### How a crystal with a target mean nearest-neighbour distance is picked out from crystals of space group Pm

Among 11 crystals of space group Pm, the one with a mean nearest-neighbour distance of 2.75 Å is to be found, to within 0.03 Å. The candidates are calculated one at a time in Quantum ESPRESSO with PBE. For all candidates, the mean atomic mass is known in advance. It is given in the table below.

| candidate | mean atomic mass (u) |
|---|---|
| Zr2TiMoSi4 | 54.8 |
| AlGa2InAs2N2 | 57.4 |
| LiAgCO3 | 29.1 |
| Ti2PdPtSi4 | 63.7 |
| Ni3PtSi2Ge2 | 71.6 |
| AlCuAg4 | 87.0 |
| Cd3Sn2PbS6 | 81.2 |
| ZrHf2SnO8 | 57.9 |
| GaInAsP | 72.6 |
| NiPdPt2Si4 | 83.5 |
| CoPtRu2Si4 | 71.1 |

From earlier results it is known that, for crystals of space group Pm, the mean nearest-neighbour distance is mostly larger when the mean atomic mass is higher. This rule, which is limited to crystals of space group Pm, is followed here.

The search is started with AlGa2InAs2N2. Its mean nearest-neighbour distance comes out as 2.11 Å. A higher mean atomic mass should bring the value up, so AlCuAg4 is chosen, with 87.0 u. Its result is 2.75 Å. The crystal that was sought has thus been found.